**Finding the pressure that gives SrAl2Si2 (P-3m1) a target lattice parameter a**

For SrAl2Si2 (P-3m1), the pressure is varied until the lattice parameter a comes to 4.1634 Å within 0.0030 Å. Runs use SIESTA with AM05. The available settings are 0, 1, 2 and 3 GPa. Runs at other settings are not possible.

Starting at 0 GPa, the result is 4.1818 Å. It is known that pressure usually shortens the lattice parameters. As the value so far is too high, 1 GPa is chosen next and yields 4.1627 Å.

The tolerance is met, which completes the search after two runs. Interpolated setting for exactly 4.1634 Å: about 0.96 GPa.